# Volume per atom of AuTe2I (Pmma) as a function of biaxial strain in the (010) plane

This section describes a search for the biaxial strain in the (010) plane that brings the volume per atom of AuTe2I (Pmma) to 31.465 Å³, within a tolerance of 0.100 Å³. All runs used PBE+D3(BJ) in CP2K 2026.2. Only the settings -3, -1.5, 0, +1.5 and +3 % are accessible in these calculations.

A first run at +3 % gives 32.199 Å³. Our value is too high. We know that stretching a crystal usually gives it more volume, so the next setting to try is 0 %, and it yields 30.819 Å³. Fitting a straight line to the last two points gives an estimate of about +1.4 %. The next run is at the nearest available setting, +1.5 %, and gives 31.500 Å³. This value is close enough to the target of 31.465 Å³, and no further runs are needed.